### TaW (Cmmm): finding the biaxial strain in the (001) plane that gives the wanted density

We calculate the density of TaW (Cmmm) with EAM in LAMMPS 22 Jul 2025 at several values of the biaxial strain in the (001) plane, and stop when it reaches 17.735 g/cm³ within 0.050 g/cm³. We restrict the search to -1.2, 0, +1.2 and +2.4 %, since the setup allows runs at these settings only.

At 0 %, the first calculation yields 18.066 g/cm³. The last run leaves the value too high. It is known that stretching a crystal usually lowers its density. Accordingly, the next run takes +1.2 %, giving 17.825 g/cm³. The direction is right and the step too small. We go on to +2.4 % and get 17.594 g/cm³. Between +1.2 % and +2.4 %, which sit next to each other among the available settings, the result crosses 17.735 g/cm³ without either run landing within the tolerance. The search reports +1.2 % as the closest, at 17.825 g/cm³. Linear interpolation gives about +1.7 %.

The following table collects every run from the steps above in the order we carried them out.

| strain (%) | density (g/cm³) |
|---|---|
| 0 | 18.066 |
| 1.2 | 17.825 |
| 2.4 | 17.594 |